### Finding a crystal with a given effective hole mass among crystals of four elements

Among 13 crystals of four elements, we look for one with an effective hole mass of 1.1 mₑ, within 0.1 mₑ. The effective hole mass is calculated for one candidate at a time with r2SCAN in the unnamed code. The table below gives the band gap for each candidate, taken from earlier calculations.

```json
[
  {"candidate": "TiSnPb2O6", "structure": "P4mm", "band gap (eV)": 2.7},
  {"candidate": "Mg4CdHg5Te10", "structure": "C2", "band gap (eV)": 0.8},
  {"candidate": "Mg6TeSeS4", "structure": "P3m1", "band gap (eV)": 1.9},
  {"candidate": "ZrSn2Pb3O9", "structure": "Pmm2", "band gap (eV)": 2.5},
  {"candidate": "LiInCo4Se8", "structure": "F-43m", "band gap (eV)": 0.5},
  {"candidate": "NaLiH4N2", "structure": "Fdd2", "band gap (eV)": 2.7},
  {"candidate": "ZnCdHg4S6", "structure": "Cm", "band gap (eV)": 0.4},
  {"candidate": "YGa2InO6", "structure": "P-3m1", "band gap (eV)": 2.6},
  {"candidate": "GaPSe2S2", "structure": "C2", "band gap (eV)": 2.2},
  {"candidate": "ScAl2GaO6", "structure": "P-3m1", "band gap (eV)": 4.2},
  {"candidate": "Al4CdAs4Se", "structure": "R3m", "band gap (eV)": 1.9},
  {"candidate": "Gd3YSc4O12", "structure": "Pm", "band gap (eV)": 4.5},
  {"candidate": "MgCd2HgS4", "structure": "I-42m", "band gap (eV)": 1.6}
]
```

The choice of candidates is guided by what earlier results show for crystals of four elements: a larger band gap usually comes with a larger effective hole mass.

First in line is Mg6TeSeS4, with a result of 0.5 mₑ. The last result lies below the target, which calls for a larger band gap. The candidate TiSnPb2O6, at 2.7 eV, yields 0.6 mₑ. To bring the value up toward the target, we take ScAl2GaO6, with a larger band gap of 4.2 eV. Its result is 0.9 mₑ. Too low, so we move to a larger band gap. The choice is Gd3YSc4O12, whose band gap is 4.5 eV, and its result is 1.1 mₑ. That result lies within the tolerance, which makes this crystal the one being sought. The search ends after four runs.